Selecting from crystals of four elements by band gap

This entry records a search among 14 crystals of four elements for one with a band gap of 2.63 eV, within 0.10 eV. Candidates are calculated one after another with PBE0+D3(BJ)-ATM, using the unnamed plane-wave code. Before these calculations, the structures had been relaxed using PBEsol.

Each candidate's mean atomic mass is available beforehand and is given in the table.

\begin{tabular}{lrr}
\hline
candidate & structure & mean atomic mass (u) \\
\hline
KMgScN2 & P-4m2 & 27.27 \\
ZrHfTi2S8 & Pm & 51.83 \\
YSc2In2N5 & Cm & 47.85 \\
CaCdGeP2 & P6\_3mc & 57.41 \\
ScGa2InO6 & Cm & 39.52 \\
YSc2In2N5 & C2/m & 47.85 \\
Mg3HgTe3S & Pmm2 & 86.05 \\
YSc2In2N5 & P1 & 47.85 \\
V2AlGaSe8 & C2 & 69.20 \\
Y2ScInN4 & Cm & 49.20 \\
Sr3Zr2TiO9 & Cmmm & 42.48 \\
Mg4ZrGeO8 & I-4 & 27.79 \\
YSc2In2N5 & P-1 & 47.85 \\
AlGa2InO6 & Cm & 37.72 \\
\hline
\end{tabular}

Candidates are picked using a trend seen in earlier results for crystals of four elements, where a higher mean atomic mass mostly goes with a smaller band gap. The first candidate is Sr3Zr2TiO9, with a band gap of 4.88 eV. Too high, so V2AlGaSe8 is chosen next for its higher mean atomic mass of 69.20 u. Its result is 1.59 eV. A linear estimate from the last two results points to a mean atomic mass of roughly 60.75 u. The closest remaining candidate is CaCdGeP2, at 57.41 u, which gives 1.19 eV. CaCdGeP2 goes against the expected trend, moving the result away from the target. Other factors besides the mean atomic mass must matter. As the result is too low, the search moves to a lower mean atomic mass, choosing YSc2In2N5 (Cm) (47.85 u). This gives 3.28 eV. A straight line through the last two results puts the target at a mean atomic mass of about 50.82 u. Of the candidates left, ZrHfTi2S8 comes nearest (51.83 u), and it gives 1.99 eV. On a linear estimate, the target corresponds to a mean atomic mass near 49.86 u. Among the remaining crystals Y2ScInN4 is closest, at 49.20 u, and its result is 2.70 eV. This is the crystal that matches 2.63 eV, so the search finishes here.